For AlCdSbS4 (I-4), which pressure gives a lattice parameter c of 11.12 Å, to within 0.05 Å? Calculations with PBE, run in SIESTA 5.4.2, will tell us. Calculations can only be run at the following settings: 0, 1.5, 3, 4.5 and 6 GPa.

Starting at 0 GPa, we obtain 11.69 Å. At this stage the value is too high. We know that pressure usually shortens the lattice parameters, so we move to 3 GPa and obtain 11.12 Å. This is within the tolerance, so the search stops here.